We want the density of states near the Fermi level of NbMo (Cmmm) to come to 0.612 states/eV per atom, give or take 0.004 states/eV per atom, and we look for the biaxial strain in the (100) plane that does this. Each run is a PBEsol calculation in VASP 6.6.1. Only -1.5, 0, +1.5 and +3 % can be chosen as settings for a run.

Our first calculation is at +3 %. It gives 0.679 states/eV per atom.

The first run used a setting at one end of the range, and its value came out too high. That leaves only settings on one side, so the next run uses +1.5 %, which gives 0.643 states/eV per atom.

From the last two runs, a straight line suggests +0.2 %. We take the nearest available setting, 0 %, and obtain 0.611 states/eV per atom.

That is within the tolerance, and the search ends here.